The aim is to find the biaxial strain in the (0001) plane at which Al2AsP (R3m) has a mean nearest-neighbour distance of 2.394 Å, within 0.001 Å. Each run is a GFN1-xTB calculation in tblite 0.8.0. Runs can only be done at 0, +1, +2 and +3 %.

The first run, at 0 %, gives 2.386 Å. So far the result is too low. It is known that stretching a crystal usually moves its atoms apart. This points to +1 % as the next setting, which gives 2.394 Å. That meets the target within the tolerance, so the search finishes with two runs.